# The biaxial strain in the (0001) plane at which Mg3ZnO4 (R-3m) reaches the wanted volume per atom

We looked for the biaxial strain in the (0001) plane that brings the volume per atom of Mg3ZnO4 (R-3m) to 9.065 Å³, with a tolerance of 0.020 Å³, using SevenNet-0+D3(BJ) in SevenNet. The runs were limited to -3, -2, -1 and 0 %, so no other settings were available to us.

At 0 %, the result is 9.468 Å³. Since stretching a crystal usually gives it more volume and our value was too high, it made sense to try −1 % next. That run gave 9.336 Å³. A straight line through the last two runs reaches the target at about −3.1 %. The nearest setting we can use is −3 %, and it gives 9.073 Å³. This meets the target of 9.065 Å³ within the tolerance, which ends the search.